## Bulk modulus across crystals of space group Cm that contain oxygen: progress toward a match

Which of 13 crystals of space group Cm that contain oxygen has a bulk modulus of 127.06 GPa, within 2.00 GPa? To answer this, we calculated the bulk modulus of the candidates one at a time, with SevenNet-0 in SevenNet. Previous calculations provide the formation energy for all candidates, which are summarised in the table that follows.

| candidate | formation energy (eV/atom) |
|---|---|
| Mg3In2GeO8 | -2.11 |
| Nb3SbO10 | -2.19 |
| YAlGa2O6 | -2.52 |
| In2Cd3GeO8 | -1.36 |
| YSc3ZrHfO10 | -3.54 |
| Y2SiGeO7 | -2.95 |
| AlGaIn2O6 | -1.93 |
| Mg4CdO5 | -2.31 |
| Ga2SiGeO7 | -2.04 |
| Zn2Ga2CdGeO8 | -1.53 |
| Mg3ScAl3In2O12 | -2.66 |
| Ag2HgSiTe2SeO | -0.43 |
| MgZnCd3O5 | -1.43 |

Earlier results for crystals of space group Cm that contain oxygen show that those with a higher formation energy mostly have a lower bulk modulus, and this was used to guide the choice of candidates. A first calculation, for Mg3In2GeO8, yielded a bulk modulus of 132.60 GPa. Since the value lay above the target, the next candidate was AlGaIn2O6, which has a higher formation energy of -1.93 eV/atom, and its calculation returned 107.23 GPa. This is too low, so we turned next to a crystal with a lower formation energy, namely Ga2SiGeO7, whose formation energy is -2.04 eV/atom. It gave 127.06 GPa. That matches the target of 127.06 GPa, and the search was complete.